**Finding the strain along [1-100] under uniaxial stress at which SiC (P6_3mc) reaches a target band gap**

Which strain along [1-100] under uniaxial stress gives SiC (P6_3mc) a band gap of 2.23 eV? We accept results within 0.01 eV. The calculations use CP2K 2026.2 with LDA. The atomic positions and cells had been relaxed with PBEsol before these runs. Only a fixed set of settings can be used. These are 0, +0.8, +1.6 and +2.4 %.

We begin with 0 % and obtain 2.27 eV. The first run used the setting at one end of the range, and its result was too high. Only settings on one side remain. The next run uses +0.8 % and gives 2.23 eV. The result lies within the tolerance of the target value. We stop.